# Selecting from crystals of space group P1 by effective hole mass

Among 10 crystals of space group P1, I searched for one whose effective hole mass is 1.486 mₑ to within 0.050 mₑ. Each candidate was calculated separately with r2SCAN in the unnamed plane-wave code. The table below gives the band gap of each candidate, taken from earlier calculations.

| candidate | band gap (eV) |
|---|---|
| BeCu2GeTeSe3 | 0.382 |
| MgGa2Te3Se | 2.001 |
| AlGa3InBP6 | 1.486 |
| Y2Al2GaInN6 | 2.813 |
| Pb2BiSb3S6O6 | 0.840 |
| Al2Ga3InP6 | 1.878 |
| Ga2CuAgTe2SeS | 0.678 |
| Al3Ga2In3As2P6 | 1.490 |
| Mg2ZnCd2HgTe6 | 1.365 |
| ScAlGa6O12 | 3.487 |

Earlier results for crystals of space group P1 link the two properties: a larger band gap mostly means a larger effective hole mass. I pick the candidate accordingly. I started with ScAlGa6O12 and obtained 4.639 mₑ. The result is above the target. Next came AlGa3InBP6, with a smaller band gap of 1.486 eV, which gave 0.274 mₑ. From a straight line through the last two results, the target lies at a band gap of about 2.042 eV. The run for MgGa2Te3Se, the nearest remaining candidate at 2.001 eV, gave 0.371 mₑ. The result is below the target. Next came Y2Al2GaInN6, with a larger band gap of 2.813 eV, which gave 1.472 mₑ. This crystal is the one I was looking for.